Using PBEsol in Quantum ESPRESSO, we searched for the biaxial strain in the (001) plane at which the in-plane stress of ZnGa2Se4 (Ama2) equalled −0.470 GPa within 0.080 GPa. The available settings were -1, -0.5, +0.5 and +1 %, and no calculations were made between or beyond them.

We began at −1 % and obtained −0.681 GPa. Given a value that was too low, and given that more stretching needs more tensile stress, the search moved to −0.5 %. The calculation returned −0.271 GPa. The runs for −1 % and −0.5 %, neighbours among the available settings, lay on either side of −0.470 GPa. Both were outside the tolerance, so no setting was found. The nearer result was −0.271 GPa for −0.5 %. Along a straight line between the two results, the target would have been reached at about −0.74 %.